Here we search for the strain along [001] under uniaxial stress that brings the uniaxial stress of Pb5Te3SeS (I4mm) to -1.54 GPa, to within 0.10 GPa. Each trial is a calculation with PBE in Quantum ESPRESSO. Only -1.6, -0.8, +0.8 and +1.6 % are available as settings for the runs, and any answer must be chosen from among them.

A first run at -0.8 % gives us -0.59 GPa. With a value that is too high, we can use what physics tells us to pick the next setting. In this case more stretching needs more tensile stress, which points toward -1.6 %, and that setting gives -1.48 GPa. That result is close enough to the target, -1.54 GPa, and the search ends after two runs.